The task is to find the biaxial strain in the (001) plane that gives LiI (rock salt) a band gap of 4.311 eV within 0.008 eV. Each run is a PBE calculation in FLEUR MaX-R8.1. The crystal structures were relaxed with PBEsol beforehand, and these calculations use those geometries. The set of possible settings is fixed: -3, -2, -1 and 0 %.

The first run, at 0 %, gives 4.361 eV. The opening run was at the limit of the settings and gave too high a value. All other settings are therefore on the same side, and -1 % came next. It returned 4.327 eV. The last step went the right way but not far enough, so the next run is at -3 %, further along. It gives 4.252 eV. Since the results at -3 % and -1 % bracket the target, I ran -2 % next, which lies between them. It gives 4.286 eV. Settings -2 % and -1 % are neighbours, and their results enclose 4.311 eV. Neither is close enough. The nearest result is 4.327 eV, from -1 %. Drawing a straight line between the two, the target would be reached near -1.4 %.